The question addressed here is at which pressure the density of CsNb2TlO7 (P4/mmm) comes to 6.771 g/cm³ within 0.030 g/cm³. Calculations with PBEsol in VASP provide the answer. Calculations are available only at the settings 0, 2, 4 and 8 GPa.

At 2 GPa, the initial run gives 6.381 g/cm³.

The value obtained so far is too low. Since pressure raises the density, the next run uses 4 GPa, which gives 6.526 g/cm³.

Following a straight line through the two latest results leads to about 7.4 GPa. The nearest setting, 8 GPa, produces 6.779 g/cm³.

With the result inside the tolerance, the search is complete after three runs.